We screen 15 films that contain zinc for a work function of 5.0 eV, with a tolerance of 0.1 eV. Each calculation uses PBEsol in VASP and treats a single candidate. Previous calculations provide the mean nearest-neighbour distance for all candidates. The table below collects them.

```
candidate,crystal structure,film,mean nearest-neighbour distance (Å)
ZnPbPN(11-20),P3m1,7.5 Å,2.1077
MgZnCdO3(100),P2_1/m,11.0 Å,2.0878
Zn3TeO2(10-10),–,"8 Å, Te at the surface",2.0653
CaMnZn2(100),P4/nmm,4.0 Å,2.6703
ZnRu2Si(110),P4/mmm,4.1 Å,2.4828
LiZn3(0001),P6_3/mmc,4.3 Å,2.6327
Na6ZnSn2(010),C2/m,5.4 Å,2.8441
ZnIrRuSn(110),P4mm,8.8 Å,2.6185
Zn3Ni2Cu(110),P4/mmm,5.7 Å,2.4456
CaHfZnIr(110),F-43m,4.7 Å,2.6610
ZnAl2(10-10),CdI2 type,9.7 Å,2.6884
Zr3TaZnPt(100),–,"11 Å, Ta at the surface",2.7321
ZnSnN2(11-20),P-6m2,5.4 Å,2.0495
ZnCoRuGe(110),F-43m,4.1 Å,2.4815
Mg2Zn3CdO6(10-10),–,"10 Å, Cd at the surface",2.0590
```

The choice of candidates follows a trend in earlier results for films that contain zinc. There, a larger mean nearest-neighbour distance mostly comes with a smaller work function.

We compute Na6ZnSn2(010) first and obtain 2.4 eV. Since the value is below the target, we try Mg2Zn3CdO6(10-10), with a smaller mean nearest-neighbour distance of 2.0590 Å. This gives 5.3 eV. The last two results define a straight line. It meets the target at a mean nearest-neighbour distance of roughly 2.1402 Å. We take ZnPbPN(11-20) (2.1077 Å), the nearest candidate left, and obtain 5.0 eV. With this result inside the tolerance, the search identifies this crystal and stops.